One candidate at a time, PBE+D3(BJ) calculations in CP2K give the electron affinity of 11 sheets that contain sulfur, until one reaches 4.866 eV within 0.080 eV. The table lists the band gap of every candidate, taken from earlier calculations.

| candidate | form | band gap (eV) |
|---|---|---|
| GeSn3S8 | single layer | 1.2 |
| Ga8Se7S | single layer | 2.0 |
| Bi2S2O | single layer | 1.0 |
| Bi2S3 | 2 layers | 0.7 |
| In2S3 | single layer | 1.1 |
| InS | turned 180°, S over a hollow | 1.3 |
| Ga2SeS | 2 layers | 1.7 |
| Sn3Se4S2 | 2 layers | 0.8 |
| LuBiS2O | single layer | 0.9 |
| Sb2S3 | single layer | 1.4 |
| Al8Te2Se5S | single layer | 1.8 |

Earlier results for sheets that contain sulfur show that those with a larger band gap mostly have a smaller electron affinity. This guides the choice among the candidates.

First comes Al8Te2Se5S, whose electron affinity is 3.788 eV. The last value is too low. A smaller band gap points to GeSn3S8, at 1.2 eV, which gives 5.742 eV. A straight line through the last two results puts the target at a band gap of about 1.5 eV. Of the remaining candidates, Sb2S3 comes nearest, with 1.4 eV, and it gives 4.757 eV. The last two results, joined by a straight line, reach the target at a band gap of about 1.4 eV. Next comes InS, the closest left at 1.3 eV, which gives 4.858 eV. Its value matches the target of 4.866 eV within the tolerance, so this is the crystal the search looked for.